To find a mean nearest-neighbour distance of 2.63 Å, within 0.03 Å, among 12 crystals of space group I-4m2, I ran PBEsol calculations in VASP for one candidate after another. For guidance, the table gives the known mean atomic mass of every candidate.

| candidate | mean atomic mass (u) |
|---|---|
| Zr2SiGeO8 | 34 |
| Zn4CdSe3S2 | 67 |
| SrLiMnAs2 | 60 |
| GeBi2Te2S2 | 116 |
| Al5SbAs4 | 56 |
| Mg3ZnCd4Te8 | 101 |
| In2H2C | 49 |
| AlIn2Sb3 | 104 |
| AlCuAu2 | 121 |
| In5SbAs2P2 | 91 |
| LiBeAgS2 | 38 |
| Ga4InAs5 | 77 |

Earlier results for crystals of space group I-4m2 show that those with a higher mean atomic mass mostly also have a larger mean nearest-neighbour distance, and this is used to guide the choice of candidates.

The calculation for AlCuAu2, the first candidate, gives 2.69 Å. Since the result is above the target, I chose a crystal with a lower mean atomic mass, namely GeBi2Te2S2 (116 u), which gave 2.81 Å. Contrary to the expected trend, GeBi2Te2S2 took the result further from the target. The mean atomic mass alone does not decide the outcome. Since the result is above the target, I chose a crystal with a lower mean atomic mass, namely AlIn2Sb3 (104 u), which gave 2.75 Å. A linear estimate from the last two points places the target near a mean atomic mass of 80 u. The closest remaining candidate is Ga4InAs5, at 77 u, which yielded 2.47 Å. A linear estimate from the last two results points to a mean atomic mass near 92 u. The closest remaining candidate is In5SbAs2P2, at 91 u, which gives 2.62 Å. That matches the target of 2.63 Å, so this crystal is the one looked for.